This exercise looks for an ionisation energy of 6.06 eV, within 0.08 eV, among 11 single layers. Candidates are run one after the other with HSE06@PBE in GPAW 26.7.0. These calculations start from structures relaxed with rev-vdW-DF2.

Known values of the band gap from earlier calculations are given for all candidates in the table below.

```
candidate,band gap (eV)
BN,5.7
GeSn3O4,3.8
BP,1.4
CdSnCl4,3.9
GeSnTe2,1.1
GaTe,2.1
BAs,1.2
Ge2PBr,1.7
Ge6Sn2Se5S3,1.5
Ge4Se3S,1.7
GePbO2,3.3
```

For single layers, earlier results link a larger band gap to a higher ionisation energy in most cases. The choice of candidates follows this rule.

The first candidate is Ge2PBr. Its ionisation energy comes out as 5.73 eV.

We need a higher value and therefore a larger band gap. The next candidate, GaTe (2.1 eV), yields 5.64 eV.

With GaTe the result got worse, contrary to the rule of thumb. This shows that the band gap is only a rough guide. We continue. Since the value is below the target, the next choice is GePbO2, whose band gap is larger at 3.3 eV. The result is 5.33 eV.

GePbO2 went the wrong way relative to the target. The band gap does not tell the whole story, so the search continues. Since the value is below the target, the next choice is CdSnCl4, whose band gap is larger at 3.9 eV. The result is 7.34 eV.

The last two results, joined by a straight line, point to a band gap near 3.5 eV. Running GeSn3O4, whose band gap of 3.8 eV is the nearest among those left, gives 6.11 eV.

GeSn3O4 reaches 6.11 eV, close enough to 6.06 eV, after five runs.